**Finding the shear strain between [010] and [001] that gives GaIn2P3 (Imm2) the wanted band gap**

At which shear strain between [010] and [001] does GaIn2P3 (Imm2) have a band gap of 2.216 eV? We accept a deviation of 0.020 eV. The calculations use PBE0@PBE in GPAW 26.7.0. Structure relaxation was a separate step. It used another method, PBEsol. Only the settings 0, +2.25, +4.5 and +6.75 % can be used for the runs.

At 0 %, the first run gives 2.272 eV.

The first setting was at the edge of the range. Its result is too high. The remaining settings all lie on one side of it. Next comes +4.5 %, which gives 2.100 eV.

We draw a straight line through the last two results. It meets the target at about +1.5 %. We run at +2.25 %, the closest setting we have, and get 2.218 eV.

With 2.218 eV at +2.25 %, the target is met. In total we made three runs.